This section looks for the biaxial strain in the (001) plane that brings the mean nearest-neighbour distance of SrO (rock salt) to 2.590 Å within 0.005 Å. Each run is a PET-OMat-S calculation in UPET. Runs can only be done at the following settings: -3, -2, -1 and 0 %.

The first setting is 0 %, which gives 2.602 Å. A value that is too high has to be corrected, and because stretching a crystal usually moves its atoms apart, the correction means going to −2 %. That run gives 2.550 Å. The runs at −2 % and 0 % bracket the target. We go to −1 %, between them, and get 2.576 Å. The target of 2.590 Å lies between the results for the neighbouring settings −1 % and 0 %, but neither result is within the tolerance. The closer of the two is 0 %, with 2.602 Å. A straight line between the two results reaches 2.590 Å at about −0.5 %.